# Screening crystals of space group P-3m1 by their minimum optical phonon frequency

We wish to identify which of 10 crystals of space group P-3m1 comes within 3.00 cm⁻¹ of a minimum optical phonon frequency of 61.36 cm⁻¹. Each candidate is calculated separately in SIESTA with PBEsol. For each candidate, the bulk modulus is known from earlier calculations and is shown below.

<table>
<tr><th>candidate</th><th>bulk modulus (GPa)</th></tr>
<tr><td>Cu5AuSn6</td><td>95.1</td></tr>
<tr><td>Cs3As2Cl9</td><td>20.8</td></tr>
<tr><td>BaPb2P2</td><td>37.0</td></tr>
<tr><td>CsKBr2</td><td>14.6</td></tr>
<tr><td>CaMg2Sb2</td><td>42.9</td></tr>
<tr><td>CdAuSn2</td><td>68.5</td></tr>
<tr><td>Y2O3</td><td>149.8</td></tr>
<tr><td>Hg2SnS3</td><td>80.8</td></tr>
<tr><td>Zr2NbO6</td><td>262.2</td></tr>
<tr><td>Ba2SrO3</td><td>82.8</td></tr>
</table>

Earlier results for crystals of space group P-3m1 show that those with a higher bulk modulus mostly have a higher minimum optical phonon frequency. We use this trend to guide our choice.

For the first run we choose BaPb2P2, and obtain 44.69 cm⁻¹. Because this is too low, the next run is for Ba2SrO3, a crystal with a higher bulk modulus (82.8 GPa). It yields 60.68 cm⁻¹. Since the value lies within the tolerance, this is the crystal we set out to find. In total the search required two runs.